Search over strain along [111] under uniaxial stress for a target uniaxial stress in SiGe (zinc blende)

For SiGe (zinc blende), we searched for the strain along [111] under uniaxial stress at which the uniaxial stress equals -3.33 GPa to within 0.30 GPa, using Tersoff as implemented in LAMMPS 22 Jul 2025. The setting can take only the values -2, -1, +1 and +2 %, and no other values were available for the calculations.

At -1 %, the first calculation yields -1.66 GPa. Our value is too high. We know that more stretching needs more tensile stress, so the next setting to try is -2 %, and it yields -3.36 GPa. This is within the tolerance of the target, and the search ends here. Between the runs, an interpolated estimate for exactly -3.33 GPa is about -1.98 %.